Calculations with SevenNet-l3i5 in SevenNet 0.13.0 are run on 12 crystals that contain antimony in turn. The aim is a Young's modulus of 40.9 GPa. The tolerance is 4.0 GPa.

Earlier calculations give the volume per atom for every candidate. They are listed below.

| candidate | volume per atom (Å³) |
|---|---|
| Ba4NbSbS8 (C2/m) | 28.559 |
| InSbF6 (R-3) | 17.262 |
| GaIn5Sb2As3P (Cm) | 30.146 |
| Li2NbSbO6 (R-3) | 10.954 |
| Al5GaSb3As3 (Pm) | 27.128 |
| Y2NiPtSb2 (P-4m2) | 22.863 |
| In7SbAs2P4 (Cm) | 28.646 |
| AlB2SbP2 (P3m1) | 16.307 |
| Li16Sb2N8O (R-3) | 9.977 |
| AlGaInSb3 (P3m1) | 32.272 |
| Ga4SbAsP2 (I-4) | 23.491 |
| GaInSb2 (R-3m) | 26.808 |

In earlier results for crystals that contain antimony, the volume per atom and the Young's modulus mostly move in opposite directions. Candidates with a larger volume per atom are therefore expected to have a lower Young's modulus. This guides the choice.

1. The search starts with Y2NiPtSb2. The result is 93.6 GPa.
2. The value exceeds the target. A crystal with a larger volume per atom is chosen next: GaIn5Sb2As3P, at 30.146 Å³. It gives 53.1 GPa.
3. The value is too high. AlGaInSb3 is calculated next, because its volume per atom of 32.272 Å³ is larger. The result is 40.1 GPa.

This is the crystal the search was looking for. It was found after three runs.